A crystal with the wanted minimum direct gap among crystals of space group I-4m2

The target was a minimum direct gap of 0.456 eV, within 0.100 eV. The candidates were 8 crystals of space group I-4m2. I calculated one at a time, with r2SCAN+D3(BJ) in VASP. Before these runs, the structures were relaxed with a different method, PBE. For guidance I used the mean atomic mass, which is known for all of them:

| candidate | mean atomic mass (u) |
|---|---|
| Si2C3 | 18.4 |
| GeO2 | 34.9 |
| Al2In3Sb5 | 100.7 |
| CO2 | 14.7 |
| Al2B3Sb5 | 69.5 |
| Al3AsP2 | 36.3 |
| Al2Ga3Sb5 | 87.2 |
| ZnCd2S3 | 64.4 |

Among crystals of space group I-4m2, a higher mean atomic mass mostly goes with a smaller minimum direct gap. That guides the choice here. First up was CO2. The result was 8.721 eV. The result was above the target. So I went to a higher mean atomic mass and chose Al2Ga3Sb5 (87.2 u). That gave 0.610 eV. The value was too high, so the next candidate needed a higher mean atomic mass. Al2In3Sb5 has 100.7 u. Its result was 0.525 eV. That matches 0.456 eV within the tolerance. This is the one. It took three runs.